The task: find which of 10 crystals of space group Pm reaches a maximum zone-centre phonon frequency without LO shift of 221 cm⁻¹, within 30 cm⁻¹, calculating one candidate at a time with PET-OMAD-S in UPET 0.3.1.

Earlier calculations give the mean nearest-neighbour distance of each candidate:

```
candidate    mean nearest-neighbour distance (Å)
HfTi2MoSi8                                 2.502
WSiC2                                      1.915
Ge6Te2Se3S                                 2.675
Ti3VSi4                                    2.449
PdPtGe                                     2.503
Nb2SbAsO10                                 1.886
AlCu2Ag                                    2.565
ZnAl2SnN4                                  1.922
Al2GaBN4                                   1.737
Sn2Pb6TeSe7                                3.012
```

Earlier results for crystals of space group Pm show that those with a larger mean nearest-neighbour distance mostly have lower values of maximum zone-centre phonon frequency without LO shift. This guides the choice. First comes ZnAl2SnN4, which gives 721 cm⁻¹. This is above the target. A candidate with a larger mean nearest-neighbour distance should help, and AlCu2Ag has one, at 2.565 Å. Its result is 314 cm⁻¹. Through the last two results, a straight line meets the target near a mean nearest-neighbour distance of 2.712 Å. Ge6Te2Se3S, with 2.675 Å, is closest of those left and gives 221 cm⁻¹. This crystal is the one looked for, found after three runs.